We look for the biaxial strain in the (11-20) plane that brings the onset of strong absorption of MoSe2 (P6_3/mmc) to 2.041 eV, allowing a deviation of 0.010 eV. The runs are HSE06+D3 calculations carried out in VASP. Here the available settings are 0, +0.8, +1.6 and +2.4 %, and results exist for no others.

A first calculation at 0 % yields 2.111 eV. We started at one end of the available settings, and the value there is too high. Only the settings on the opposite side can help, so the next run uses +1.6 % and yields 2.016 eV. The target now lies between the results at 0 % and +1.6 %, so the next run is at +0.8 %, between the two. It gives 2.064 eV. No available setting meets the tolerance. The settings +0.8 % and +1.6 % are neighbours and their results bracket 2.041 eV, but both miss it by too much. The best we can offer is +0.8 %, which gives 2.064 eV, while linear interpolation between the two places the target at roughly +1.18 %.